**Finding the strain along [100] under uniaxial stress that gives ZrIn2F6 (C2/m) a chosen transverse strain**

The question is which strain along [100] under uniaxial stress brings the transverse strain of ZrIn2F6 (C2/m) to 0.32 %, within 0.04 %. Calculations with PBEsol in the unnamed plane-wave code answer it. The available settings are -2, -1, +1 and +2 %. No others can be run.

The search starts at -1 %. The result is 0.16 %.

So far the result is too low. Since a crystal that is stretched in one direction usually shrinks across it, the next setting is -2 %. It gave 0.34 %. The result lies within the tolerance. No further runs are needed.